**Which of the crystals that contain magnesium reaches a given volume per atom**

Among 12 crystals that contain magnesium, we look for one with a volume per atom of 13.19 Å³ within 0.80 Å³, calculating the volume per atom with r2SCAN in the unnamed code for one candidate at a time.

The mean atomic mass of each candidate is already known and appears in the following table.

| candidate | mean atomic mass (u) |
|---|---|
| MgZnCdO3 (P3m1) | 42 |
| Ca2MgTeO6 (Fm-3m) | 33 |
| Mg2Cd3Se5 (I-4m2) | 78 |
| MgHgS2 (Cm) | 72 |
| Mg2GaAgSe4 (I-42m) | 68 |
| Ca3MgC8 (Immm) | 20 |
| BaMg4 (I4/mmm) | 47 |
| Mg3ZnSe2S2 (C2) | 45 |
| MgZnCdTe3 (Imm2) | 97 |
| Mg3TeSe2 (P3m1) | 60 |
| Mg2ZnHgO4 (Amm2) | 47 |
| Y3Mg3Ag2Au (Amm2) | 84 |

Among crystals that contain magnesium, a higher mean atomic mass mostly goes with a larger volume per atom, according to earlier results. The search uses this to pick the next candidate.

The search starts at Mg3TeSe2, whose volume per atom is 28.65 Å³. To bring the result down, we take a crystal with a lower mean atomic mass, namely Ca2MgTeO6 at 33 u. Its result is 11.80 Å³. A straight line through the last two results puts the target at a mean atomic mass of about 35 u. Of the remaining candidates, MgZnCdO3 comes closest, with 42 u, and gives 13.17 Å³. The result matches the target within the tolerance, which identifies this crystal as the one sought.